Our goal is a crystal with an effective hole mass of 0.5 mₑ, within 0.1 mₑ, chosen from 12 crystals of four elements. The calculations use PBE in VASP, and we run them for one candidate at a time.

Earlier calculations give us the minimum direct gap of every candidate. These values are collected in the following table.

| candidate | structure | minimum direct gap (eV) |
|---|---|---|
| Na6IClO2 | P4/mmm | 2.0 |
| LaLuTa2O8 | C2 | 4.2 |
| SrTiAl2O6 | R32 | 1.9 |
| Ba4CaZr5O15 | Cmmm | 3.3 |
| SnPb4SeS4 | I4mm | 0.4 |
| Li16Sb2N8O | R-3 | 2.4 |
| RbKLa2Te4 | C2/m | 1.8 |
| CsAu3SbCl | P3m1 | 0.9 |
| Na2Bi2TeS3 | Cm | 1.3 |
| B4Sb2AsP | Pm | 0.6 |
| YScInN3 | C2/m | 1.2 |
| Al6SbAs3P2 | Cm | 1.3 |

Among crystals of four elements, a larger minimum direct gap mostly goes together with a larger effective hole mass, as earlier results show. This gives us a useful hint for choosing the next candidate. To begin, we calculate Na2Bi2TeS3 and obtain an effective hole mass of 0.7 mₑ. Since the value exceeds the target, the next candidate should have a smaller minimum direct gap. The calculation for CsAu3SbCl, whose minimum direct gap is 0.9 eV, gives 0.3 mₑ. The last two results define a straight line, and that line meets the target at a minimum direct gap of about 1.1 eV. Of the remaining candidates, YScInN3, with 1.2 eV, is the best match. It gives 0.5 mₑ. That is within the tolerance, which means we have found the crystal we wanted.